The aim is to identify which of 13 films that contain zinc has a surface energy of 1.298 J/m², to within 0.040 J/m². The surface energy is calculated with PET-OMat-S+D3(BJ) in UPET 0.3.1, one candidate at a time. For each candidate, the mean nearest-neighbour distance has been determined in previous calculations, as summarised in the table below.

| candidate | crystal structure | film | mean nearest-neighbour distance (Å) |
|---|---|---|---|
| ZnCd3Te2Se2(11-20) | P3m1 | 8.9 Å | 2.6176 |
| ZnSe(110) | zinc blende | 8.0 Å | 2.4137 |
| ZnCl2(100) | Pna2_1 | 12.8 Å | 2.2298 |
| HgZnTe2(11-20) | R3m | 4.4 Å | 2.6443 |
| SrZnO2(001) | Pnma | 11.3 Å | 2.0685 |
| Mg5ZnO6(100) | C2/m | 13.6 Å | 2.0673 |
| Ba3Zn2As4(010) | C2/m | 6.8 Å | 2.6969 |
| Zn3Cd2SeS4(11-20) | R3m | 6.0 Å | 2.3672 |
| ZnGeO3(11-20) | R3c | 7.6 Å | 1.8443 |
| Zn5Te3S2(11-20) | R3m | 4.1 Å | 2.4003 |
| ZnHgO2(11-20) | P3m1 | 8.3 Å | 1.9845 |
| ZnHg2SeS2(11-20) | P3m1 | 10.4 Å | 2.4476 |
| MgZn3O4(11-20) | P3m1 | 4.9 Å | 1.9174 |

For films that contain zinc, previous results suggest that the mean nearest-neighbour distance and the surface energy tend to move in opposite directions: those with a larger mean nearest-neighbour distance mostly have a lower surface energy. This serves as a guide in the present search.

The first candidate is ZnHgO2(11-20), with a surface energy of 0.569 J/m². The result is below the target, which points to a crystal with a smaller mean nearest-neighbour distance. For ZnGeO3(11-20), with a mean nearest-neighbour distance of 1.8443 Å, the value obtained is 1.297 J/m². The result matches the target of 1.298 J/m² within the tolerance, so this crystal is identified as the one sought.